**Crystals that contain strontium: identification of a crystal with a specified longitudinal speed of sound**

Calculations with CHGNet 0.3.0 in the chgnet package were performed for one candidate at a time, to identify which of 15 crystals that contain strontium has a longitudinal speed of sound of 5.6 km/s within 0.1 km/s.

The candidates and their volumes per atom, as obtained in earlier calculations, are as follows.

```
candidate          structure  volume per atom (Å³)
SrCoCO2               P4/mmm                 11.40
SrTiFe2O6             P4/mmm                 11.21
Sr3Zr2HfO9            P4/mmm                 14.61
Sr3TeO6                  R-3                 15.51
Sr2TiMnO6             P4/mmm                 11.96
Sr2ScVO6                I4/m                 12.61
Sr3CoIrO6               R-3c                 13.90
SrCuO2                P4/mmm                 13.57
Sr4MnCuO6               C2/m                 15.24
Sr3PbO                 Pm-3m                 28.42
Sr2MnPbO6              P-3m1                 15.32
Sr2HfMnO6             P4/mmm                 13.04
SrRuO3      cubic perovskite                 12.64
SrFeCO2               P4/mmm                 12.11
Sr3HfVO7                I4mm                 14.12
```

Earlier results for crystals that contain strontium show that those with a larger volume per atom mostly have a lower longitudinal speed of sound. This trend guided the choice of candidates.

For Sr2MnPbO6, the first candidate, the calculated longitudinal speed of sound is 3.5 km/s.

To raise the result, a candidate with a smaller volume per atom was selected: SrTiFe2O6, with 11.21 Å³. It gives 7.4 km/s.

A straight line through the last two results puts the target at a volume per atom of about 13.11 Å³. Of the remaining candidates, Sr2HfMnO6 (13.04 Å³) comes nearest and gives 5.9 km/s.

Connecting the last two results by a straight line gives a volume per atom of about 13.41 Å³ for the target. The next candidate, SrCuO2 (13.57 Å³), gives 5.6 km/s.

This crystal meets the criterion, and the search stops here.